The question is at which biaxial strain in the (100) plane the in-plane stress of SiO2 (Ama2) reaches 1.317 GPa, within 0.100 GPa. I answered it with MACE-MPA-0 calculations in MACE. For this one, runs can be done at -2, -1, +1 and +2 % and nowhere in between.

The first run, at -2 %, gives -1.287 GPa.
The value so far is too low. Since more stretching needs more tensile stress, the next setting to try is +1 %, and that gives 0.624 GPa.
A straight line through the last two runs reaches the target at about +2.1 %. The nearest available setting is +2 %, which gives 1.319 GPa.
That is within the tolerance, so the search stops here.